### Matching a wanted elastic constant C11 within crystals that contain oxygen: a computational search

Among 14 crystals that contain oxygen, we look for an elastic constant C11 of 209.82 GPa, allowing 9.00 GPa. Candidates are calculated one after another with MACE-MPA-0 in MACE.

From earlier calculations, the candidates have the following values of formation energy.

| candidate | structure | formation energy (eV/atom) |
|---|---|---|
| KScTi2O6 | P4/mmm | -2.9318 |
| AgSiBO4 | I-4 | -2.1775 |
| MgTiO3 | R-3 | -3.1156 |
| SrO | rock salt | -2.8589 |
| Ba3Nb2SnO9 | P4/mmm | -2.7212 |
| PbSb2O6 | P-31m | -1.6142 |
| SrNbAl2O6 | P4/mmm | -2.6551 |
| ScInCu2O4 | P-3m1 | -1.8949 |
| Mg2ZnHgO4 | P4mm | -1.7473 |
| BaZrSeO2 | P4/mmm | -2.5629 |
| RbLaSn2O6 | P4/mmm | -2.2452 |
| BaCa3O | Pm-3m | -0.8511 |
| Lu2Sn2O7 | Fd-3m | -2.7572 |
| MgZnCd4O6 | P3m1 | -1.4457 |

Since earlier results for crystals that contain oxygen mostly pair a higher formation energy with a lower elastic constant C11, we choose candidates accordingly.

Mg2ZnHgO4 comes first, and its elastic constant C11 is 260.23 GPa. The value is above the target. The next candidate should have a higher formation energy. MgZnCd4O6 has -1.4457 eV/atom, and it gives 122.15 GPa. A linear estimate from the last two points suggests a formation energy near -1.6372 eV/atom. Of those left, PbSb2O6, at -1.6142 eV/atom, comes closest and yields 202.86 GPa. This is the crystal we were after, which completes the search.